### Determining the strain along [001] under uniaxial stress that yields a target uniaxial stress in Ta2NbVO10 (Pm)

Calculations with PBE in SIESTA 5.4.2 are used to find the strain along [001] under uniaxial stress at which the uniaxial stress of Ta2NbVO10 (Pm) matches 2.68 GPa, with a tolerance of 0.30 GPa. Runs were possible at -1.5, -0.75, +0.75 and +1.5 % only, and the discussion below is confined to these settings.

The first calculation, at +0.75 %, gives 1.45 GPa. At +1.5 %, the calculation gives 2.71 GPa. This setting was selected because the preceding value was too low and because more stretching needs more tensile stress. The value of 2.71 GPa obtained at +1.5 % meets the target. The search thus concludes after two runs.